Strain along [1-100] under uniaxial stress and the uniaxial stress of TaS2 (CdI2 type)

LDA calculations in SIESTA locate the strain along [1-100] under uniaxial stress that gives TaS2 (CdI2 type) a uniaxial stress of 0.828 GPa, within 0.200 GPa. We can run calculations only at -1, -0.5, +0.5 and +1 %.

We start at -0.5 % and obtain -0.949 GPa. The current result is too low, and more stretching needs more tensile stress. The search therefore tries +0.5 % next and obtains 0.916 GPa. The result lies within the tolerance, which ends the search after two runs.